Search over biaxial strain in the (001) plane for a chosen density of TaW2 (Fmmm)

Using EAM in LAMMPS, I search for the biaxial strain in the (001) plane that gives TaW2 (Fmmm) a density of 18.19 g/cm³, with a tolerance of 0.05 g/cm³. In this workflow I am limited to the settings -2.4, -1.2, 0, +1.2 and +2.4 %.

My first run is at 0 % and gives 18.46 g/cm³. So far the result has been too high. Stretching a crystal usually lowers its density, which is why I chose +2.4 % for the next run. The result was 17.97 g/cm³.

From the last two runs, a linear estimate gives roughly +1.3 %. I use +1.2 %, as close as the settings allow, and get 18.21 g/cm³. This result is close enough to the target of 18.19 g/cm³, and I end the search after three runs.